# Finding the biaxial strain in the (001) plane that gives CuAuSb (Pmm2) a chosen volume per atom

Runs in the unnamed code with PBEsol are used to find the biaxial strain in the (001) plane at which the volume per atom of CuAuSb (Pmm2) comes to 18.253 Å³, to within 0.007 Å³. The available settings are -1.5, -1, -0.5 and 0 %, and no others.

A first run is made at -1 %. It gives 18.207 Å³. So far the result is too low. It is known that stretching a crystal usually gives it more volume. The search therefore moves to -0.5 %, which gives 18.253 Å³. This lies close enough to the target of 18.253 Å³, and the search stops after two runs.